The question is which of 9 crystals of space group R3m has an effective hole mass of 0.685 mₑ, within 0.020 mₑ. The effective hole mass is calculated with r2SCAN in VASP, one candidate at a time. The geometries are taken from an earlier relaxation carried out with PBE. The table below lists the band gap for each candidate, taken from earlier calculations.

```
candidate,band gap (eV)
Zn4CdS5,2.006
CdPbS2,1.367
MgPbTeSe,0.889
MgPb4Te2Se3,0.741
Y3Sc2Al2N7,0.550
MgZn4O5,1.372
Ge2SiN4,2.354
Zn4CdSe4S,1.243
Al4Ga3As7,1.221
```

Among crystals of space group R3m, a larger band gap has generally gone together with a larger effective hole mass in earlier results, which helps to decide which candidate to try.

Starting with Zn4CdSe4S, the calculation gives 0.401 mₑ.

That is too low, so a crystal with a larger band gap is chosen next: Zn4CdS5, whose band gap is 2.006 eV. It gives 0.586 mₑ.

To bring the result up, a crystal with a larger band gap is needed, and Ge2SiN4, with a band gap of 2.354 eV, gives 0.693 mₑ.

The calculation for Ge2SiN4 gives 0.693 mₑ, close enough to 0.685 mₑ. In all, three runs were needed.